Using GPAW at the PBE+D3(BJ) level, I search for the biaxial strain in the (100) plane that brings the mean nearest-neighbour distance of HfSnSe2S2 (Pm) to 2.588 Å, with a tolerance of 0.001 Å. I could only run calculations at 0, +0.8, +1.6 and +2.4 %, so the answer is restricted to these settings.

The initial run at +2.4 % gives a value of 2.600 Å. At this point my result was too high. It is known that stretching a crystal usually moves its atoms apart, so the next setting I chose was +0.8 %, and it yielded 2.588 Å. This is close enough to 2.588 Å to meet the tolerance, and I stopped there.